The question addressed was which of 15 crystals that contain aluminium would have a band gap of 1.31 eV with a tolerance of 0.10 eV. Calculations with vdW-DF2 in SIESTA were performed on one candidate at a time. The calculations used structures that had previously been relaxed with r2SCAN. Values of the mean atomic mass, already known for every candidate, are given in the table below.

| candidate | mean atomic mass (u) |
|---|---|
| AlGa2As2P (Imm2) | 57.87 |
| Al6RhIr (P-6m2) | 57.13 |
| La2ScAlS6 (P4/mmm) | 54.21 |
| NbAlO4 (P-4m2) | 30.65 |
| LuSc2AlO6 (P-6m2) | 38.79 |
| La2ScAlO6 (P4/mmm) | 44.58 |
| Sc3Al2GaN6 (Pmm2) | 28.55 |
| NbAlRhRu (P4mm) | 80.97 |
| Al4GaSb5 (Imm2) | 78.65 |
| Al4CuRu (R-3m) | 45.42 |
| AlB3P2N2 (Cm) | 18.67 |
| Al3InAs2P2 (Pm) | 50.94 |
| Al2CoNi (P2_1) | 42.90 |
| LaAlO3 (R-3c) | 42.78 |
| AlGa3Bi3P (Pmm2) | 111.76 |

Earlier results for crystals that contain aluminium showed that those with a higher mean atomic mass mostly had a smaller band gap, and this guided the choice of candidates.

1. The first candidate was Al2CoNi, whose band gap came out as 0.00 eV.
2. The value lay below the target, so the search moved to a lower mean atomic mass. For Sc3Al2GaN6, with 28.55 u, the calculation gave 1.00 eV.
3. A linear estimate based on the last two results gave a mean atomic mass of about 24.10 u. The candidate AlB3P2N2, with 18.67 u, was closest and resulted in 1.27 eV.

This crystal satisfied the requirement of 1.31 eV, and the search closed after three runs.